### Finding the biaxial strain in the (0001) plane at which Si5PbN8 (R-3m) reaches a given volume per atom

Using r2SCAN in the unnamed code, we search for the biaxial strain in the (0001) plane at which the volume per atom of Si5PbN8 (R-3m) lies within 0.030 Å³ of 9.632 Å³. The setting cannot be varied freely here, because results can be obtained at 0, +1.5, +3 and +4.5 % and at no other values.

Starting at 0 %, we find 9.382 Å³. At this stage the value is too low. It is known that stretching a crystal usually gives it more volume, and so the setting +1.5 % should bring the value closer to the target. The run gives 9.611 Å³. This is within the tolerance of the target, so the search ends here.